We sought the biaxial strain in the (001) plane at which the in-plane stress of LaLuAl2O6 (I-42m) reaches 2.3 GPa to within 0.5 GPa, using PET-OMat-S calculations in UPET. Runs are available at -1.5, -0.75, +0.75 and +1.5 % and at no other settings.

The first calculation, at −1.5 %, gave −5.0 GPa. The value obtained so far was too low. Since more stretching needs more tensile stress, the next run used +0.75 %, which gave 2.2 GPa. The result is within the tolerance, and no further runs were needed. In total the search took two runs.